Searching among crystals of two elements for a chosen minimum direct gap

Which of 11 crystals of two elements has a minimum direct gap of 2.63 eV, within 0.10 eV? To answer this, B3LYP calculations are run in VASP on one candidate after another. All structures entering these calculations had previously been relaxed with r2SCAN. The table below lists the candidates together with their mean atomic mass, which is already known.

```
candidate	mean atomic mass (u)
Mg2Si (antifluorite)	25.56
PbS (rock salt)	119.63
TiO2 (P6_222)	26.62
GeO2 (P6_222)	34.88
Si5Ge (P3m1)	35.51
SiTe2 (I-42d)	94.43
GaN (wurtzite)	41.87
RuS2 (Pa-3)	55.06
MoN2 (P6_3/mmc)	41.32
WSi2 (P6_222)	80.00
SnO2 (P6_222)	50.24
```

For crystals of two elements, it is known from earlier results that the mean atomic mass and the minimum direct gap mostly move in opposite directions: those with a higher mean atomic mass tend to have a smaller minimum direct gap. This served as a guide in choosing.

The first calculation is made for SnO2 and gives 3.94 eV. The value exceeds the target, and the search therefore moves to a higher mean atomic mass. For WSi2, with a mean atomic mass of 80.00 u, the result is 1.57 eV. The value falls short of the target, and the search therefore moves to a lower mean atomic mass. For RuS2, with a mean atomic mass of 55.06 u, the result is 2.62 eV. This crystal therefore meets the target of 2.63 eV, and no further candidates need to be examined.